This section seeks the biaxial strain in the (010) plane at which YAl2Ga2InP6 (Cm) attains a mean nearest-neighbour distance of 2.3914 Å, to within 0.0010 Å, using MACE-MPA-0 as implemented in MACE. Calculations are available only at -2.4, -1.6, -0.8 and 0 %, so the answer can be given only in terms of these settings.

The first run, at 0 %, gives 2.4141 Å. The value obtained so far is too high, and since stretching a crystal usually moves its atoms apart, the next run was placed at −0.8 %, which gave 2.4061 Å. A straight line through the last two runs reaches the target at about −2.27 %. The nearest available setting is −2.4 %, which gives 2.3913 Å. The result is thus within the tolerance, which concludes the search after three runs.